Which of 11 crystals of space group P4/mmm has a formation energy of -2.48 eV/atom, within 0.10 eV/atom? The formation energy is calculated with LDA in GPAW, one candidate at a time.

Earlier calculations provide the mean nearest-neighbour distance of all candidates. They are listed here.

\begin{tabular}{lr}
\hline
candidate & mean nearest-neighbour distance (Å) \\
\hline
Al6CuAg & 2.7318 \\
TaVN2 & 2.1038 \\
BaCaZr2O6 & 2.2011 \\
VInPb2O6 & 2.0779 \\
RbNaPb2F6 & 2.4277 \\
Sr2NbSnO6 & 2.1606 \\
HfCo2Ge & 2.5549 \\
HfGeN2 & 2.2339 \\
SnPbTeSe & 3.0640 \\
TaAlPb2O6 & 2.0631 \\
VRh & 2.6136 \\
\hline
\end{tabular}

The choice among crystals of space group P4/mmm is guided by earlier results. Within crystals of space group P4/mmm, a larger mean nearest-neighbour distance mostly comes with a higher formation energy. First, SnPbTeSe is calculated: -0.35 eV/atom. The result exceeds the target. HfCo2Ge, whose mean nearest-neighbour distance is smaller at 2.5549 Å, follows and gives -0.38 eV/atom. With the value too high, the next candidate is TaAlPb2O6, with a smaller mean nearest-neighbour distance (2.0631 Å). It yields -2.53 eV/atom. This crystal satisfies the target, and no further candidates are needed.